Finding the pressure that gives LaGaO3 (cubic perovskite) a chosen volume per atom

At which pressure does the volume per atom of LaGaO3 (cubic perovskite) come to 11.498 Å³, within 0.020 Å³? We determine this with PBEsol in Quantum ESPRESSO 7.5. The available settings are 0, 2, 4 and 6 GPa, and no others.

We start at 0 GPa and obtain 11.572 Å³. The value so far is too high. Since pressure lowers the volume per atom, the next run moves to 4 GPa, which gives 11.349 Å³.

A linear estimate from the last two runs places the target near 1.3 GPa. We run at 2 GPa, the closest setting available, and obtain 11.456 Å³. No available setting meets the target. The neighbours 0 GPa and 2 GPa bracket 11.498 Å³, yet both miss it by more than the tolerance. 2 GPa comes closest, at 11.456 Å³, and linear interpolation places the target near 1.3 GPa.